## Finding the thickness of a film with (110) faces that gives Mo (bcc) a chosen mean nearest-neighbour distance

We look for the thickness of a film with (110) faces at which the mean nearest-neighbour distance of Mo (bcc) reaches 2.647 Å, within 0.005 Å, using LDA in VASP 6.6.1. The available settings are 4.4, 8.8, 13.2 and 17.6 Å, and runs are limited to these.

A first run at 8.8 Å returns 2.626 Å. The value is below the target. With only one point, the direction is unclear, so we try 17.6 Å and get 2.657 Å. The results at 8.8 Å and 17.6 Å enclose the target, so 13.2 Å comes next and yields 2.645 Å. This lies within the tolerance of the target, so the search ends after three runs.

Below is every run from this study, in chronological order.

| thickness (Å) | mean nearest-neighbour distance (Å) |
|---|---|
| 8.8 | 2.626 |
| 17.6 | 2.657 |
| 13.2 | 2.645 |